The question is which volume per atom brings the pressure of HfO2 (fluorite) to -28.0 GPa within 0.6 GPa. It is answered by runs with LDA in VASP. Runs are possible only at 10.036, 10.115, 10.423, 10.428, 10.581, 10.605, 10.786, 11.152, 11.375, 11.709 and 11.821 Å³.

The search starts at 11.375 Å³. The result is -23.1 GPa. So far the value is too high. It is known that a smaller volume means a higher pressure. This points to 11.821 Å³ as the next setting. The result is -29.6 GPa. Joined by a straight line, the last two runs reach the target at about 11.711 Å³. So the next run is at 11.709 Å³, the nearest setting available. It gives -28.1 GPa. The result is close enough to the target. No further runs are needed.